# Setting the band gap of WMoTe4 (P-6m2) through the pressure

For WMoTe4 (P-6m2), a band gap of 0.59 eV is wanted, within 0.01 eV. The pressure that gives it is found from rev-vdW-DF2 calculations in Quantum ESPRESSO 7.5. Calculations can be carried out at 0, 1.5, 3, 4.5 and 6 GPa, and at no other settings.

The first run is made at 0 GPa. It gives 0.69 eV. Too high a value was returned by the first run. That run had been made at an extreme setting. For this reason the remaining candidates all lie on one side, and 3 GPa is taken next. The result is 0.52 eV. The target is placed at about 1.8 GPa by a straight line through the last two runs. The run at 1.5 GPa, the nearest setting, gives 0.59 eV. The target of 0.59 eV is therefore reached within the tolerance. The search stops here.

For reference, the runs are tabulated below in the sequence in which they were performed.

```
pressure (GPa)  band gap (eV)
0                        0.69
3                        0.52
1.5                      0.59
```